I look for the share of Cd replaced by Mg that gives Cd4Te2SeS (Pmm2) an effective electron mass of 0.22 mₑ, within 0.01 mₑ. Method: PBEsol, run in VASP. Runs are possible at 0, 25, 50, 75 and 100 % only.

I begin with 50 % and get 0.14 mₑ. The value is too low, and one run gives no direction. Second run at 25 %: 0.10 mₑ. From a straight line through the last two runs: about 100 %. Next run at 100 %, the closest I can use. Result: 0.22 mₑ. That meets the target of 0.22 mₑ, and I end the search.

The runs described above, in the order they were made:

```
share replaced (%)  electron mass (mₑ)
50                                0.14
25                                0.10
100                               0.22
```